Search over biaxial strain in the (11-20) plane for a chosen volume per atom in Zn2CdHgSe4 (P3m1)

This section records a search for the biaxial strain in the (11-20) plane that brings the volume per atom of Zn2CdHgSe4 (P3m1) to 27.012 Å³, with a tolerance of 0.060 Å³. All runs use PBE in VASP 6.6.1. Calculations are available only at the following settings: -1, 0, +1 and +2 %.

Starting at -1 %, the result is 26.588 Å³. As the result to date is too low, and because stretching a crystal usually gives it more volume, the search moves to +1 %. This gives 27.145 Å³.

Since the target falls between the values at -1 % and +1 %, 0 % is tried next. It gives 26.860 Å³. No setting meets the tolerance. The neighbouring settings 0 % and +1 % give results on either side of the target of 27.012 Å³, but neither is close enough. The nearer is +1 %, at 27.145 Å³, and linear interpolation between the two places the target at about +0.5 %.